# Locating a target minimum direct gap among sheets that contain selenium

The search covers 17 sheets that contain selenium, with a minimum direct gap of 0.44 eV, within 0.05 eV, as the aim. One candidate at a time is calculated with LDA in SIESTA.

The table below lists the mean nearest-neighbour distance of every candidate, taken from earlier calculations.

| candidate | form | mean nearest-neighbour distance (Å) |
|---|---|---|
| Sn2SeS3 | single layer | 2.60 |
| Ga3In3Te2Se4 | single layer | 2.54 |
| InSb3Te3Se3 | single layer | 2.84 |
| SnSeS | 4 layers | 2.64 |
| Sb2Te2Se | 3 layers | 2.96 |
| PtSe2 | turned 180°, Se over a deeper Se | 2.52 |
| PbSe | 3 layers | 2.83 |
| InSbTe2Se | single layer | 2.89 |
| Y2Se3 | 2 layers | 2.76 |
| GaSe | 2 layers | 2.44 |
| Al4Te2SeS | single layer | 2.46 |
| HfSe2 | 2 layers | 2.64 |
| GeSn2Se3S3 | 2 layers | 2.56 |
| SnSb2Te2Se2 | single layer | 2.93 |
| WMoSe4 | 3 layers | 2.53 |
| Ga4Te2SeS | single layer | 2.45 |
| Sb2TeSeS | single layer | 2.85 |

Since earlier results for sheets that contain selenium mostly pair a larger mean nearest-neighbour distance with a smaller minimum direct gap, the search is steered accordingly.

The calculation for Y2Se3, taken first, yields 2.33 eV. Since the result is too high, Sb2Te2Se is taken next, with its larger mean nearest-neighbour distance of 2.96 Å. It gives 0.35 eV. A linear estimate from the last two results places the target near a mean nearest-neighbour distance of 2.95 Å. The closest remaining candidate is SnSb2Te2Se2 (2.93 Å), which gives 0.46 eV. This crystal matches the target, and the search ends here.